A density of 17.08 g/cm³, to within 0.50 g/cm³, is wanted from among 14 crystals of space group Fmmm. The density is worked out in VASP 6.6.1 with PBE, one crystal at a time.

The table lists the mean atomic mass of each candidate, which is already known.

\begin{tabular}{lr}
\hline
candidate & mean atomic mass (u) \\
\hline
CsSi4Sb2 & 69.8 \\
Ti2W & 93.2 \\
Ge2Sn3 & 100.3 \\
Au & 197.0 \\
Al3Si2B & 24.7 \\
MoBr3 & 83.9 \\
Rb & 85.5 \\
Al3Ir2 & 93.1 \\
Cs & 132.9 \\
AlAs2 & 58.9 \\
TmI4 & 135.3 \\
Ta4Al & 150.2 \\
Rh & 102.9 \\
Mg2C & 20.2 \\
\hline
\end{tabular}

In earlier results for crystals of space group Fmmm, the density was mostly higher where the mean atomic mass was higher. This rule, limited to crystals of space group Fmmm, informs the selection. Rh is calculated first and gives 11.02 g/cm³. That is too low, so next comes a crystal with a higher mean atomic mass: Ta4Al, at 150.2 u. It gives 14.01 g/cm³. Since the value is too low, Au is chosen for its higher mean atomic mass of 197.0 u. Its result is 17.32 g/cm³. That result meets the target of 17.08 g/cm³, and the search stops after three runs.